Take 11 films that contain phosphorus. We're looking for an electron affinity of 3.816 eV, to within 0.030 eV. We compute one candidate at a time, with PBEsol in VASP. First, the band gap of each candidate. These come from earlier calculations.

```
candidate             crystal structure                    film  band gap (eV)
GaIn2As2P(010)                     Imm2                   8.3 Å            0.8
Al6SbAs2P3(100)                      C2                  12.0 Å            0.8
Sc5Al5In10P4N16(010)                  –   8 Å, P at the surface            1.2
Ga5As3P2(110)                         –  10 Å, P at the surface            0.7
GaInSbP(11-20)                      R3m                   8.4 Å            0.8
LiZnP(110)                            –  8 Å, Li at the surface            1.3
Al2AsP(100)                      Pmn2_1                   5.9 Å            1.1
GaInP2(100)                      Pmn2_1                  10.0 Å            1.0
AlSiP3(001)                        Pnma                   6.1 Å            1.1
AlGa4As3P2(100)                   I-4m2                   3.9 Å            1.6
Al3As2P(010)                         Cc                   6.0 Å            0.2
```

For films that contain phosphorus, a larger band gap mostly goes with a smaller electron affinity. That is what earlier results show. So it guides our choice.

For Al2AsP(100), the electron affinity is 4.540 eV. That's our starting point. That's above the target. We go for a larger band gap: AlGa4As3P2(100), with 1.6 eV. Result: 3.803 eV. This crystal fits. The search ends here.